**Screening crystals with the zinc-blende structure by band gap**

The question for this part of the work was which of 11 crystals with the zinc-blende structure reaches a band gap of 1.27 eV, within 0.10 eV. We answered it with LDA calculations in GPAW 26.7.0, one candidate after another. As a starting point, the formation energy of each candidate, obtained in earlier calculations, is given in the table below.

| candidate | formation energy (eV/atom) |
|---|---|
| ZnO | -1.70 |
| ZnN | 0.33 |
| MgO | -2.88 |
| BP | -0.45 |
| LiF | -3.06 |
| HgO | -0.41 |
| ZnSe | -0.67 |
| AlN | -1.67 |
| SnS | -0.16 |
| CdO | -1.17 |
| GaTe | 0.04 |

The selection was guided by the trend seen earlier for crystals with the zinc-blende structure, in which a higher formation energy mostly comes with a smaller band gap.

Our starting point was AlN, for which the calculation gave 3.24 eV.

Since the value lay above the target, the next candidate was ZnSe, which has a higher formation energy of -0.67 eV/atom, and its calculation returned 1.28 eV.

That matches the target of 1.27 eV, and the search was complete.